Question: which of these 11 crystals that contain gallium reaches a volume per atom of 24.75 Å³, within 0.50 Å³? We answer it with LDA in VASP, one candidate per run.

We already know the mean atomic mass of all candidates. The table gives it.

| candidate | structure | mean atomic mass (u) |
|---|---|---|
| GaAs | WC type | 72.3 |
| LaGa2 | P6/mmm | 92.8 |
| GaPt3 | Cu3Au type | 163.7 |
| GaO | P6_3/mmc | 42.9 |
| GaSb3 | Cu3Au type | 108.8 |
| GaN | wurtzite | 41.9 |
| Ga2AsP | R3m | 61.3 |
| GaAu | Pnma | 133.3 |
| ZnGa2O4 | spinel | 38.4 |
| Ga3Sb | I4/mmm | 82.7 |
| GaSn3 | P6_3/mmc | 106.5 |

This rule holds for crystals that contain gallium in earlier results: if the mean atomic mass is higher, the volume per atom is mostly larger too. It guides the search.

For GaSn3, the first candidate, the volume per atom is 23.79 Å³. The result is too low, so we go to a higher mean atomic mass. The next candidate is GaSb3 (mean atomic mass 108.8 u). We get 24.61 Å³. This is the crystal we were looking for.